## Finding the shear strain between [110] and [001] that gives GaAs (zinc blende) the wanted mean nearest-neighbour distance

This part looks for the shear strain between [110] and [001] that gives GaAs (zinc blende) a mean nearest-neighbour distance of 2.457 Å, within 0.001 Å. All runs use PET-OMat-S+D3(BJ) in UPET 0.3.1. We can only run the calculation at 0, +0.75, +1.5 and +2.25 %.

The starting point is 0 %, with a result of 2.462 Å. A first run at the outermost setting gave a value that was too high. The only way to go from there is toward the other end, so we tried +1.5 % next and got 2.454 Å.

A linear estimate based on the last two runs gives about +0.94 %. The closest available choice is +0.75 %, which yields 2.457 Å. This meets the target of 2.457 Å within the tolerance, so no further runs are needed.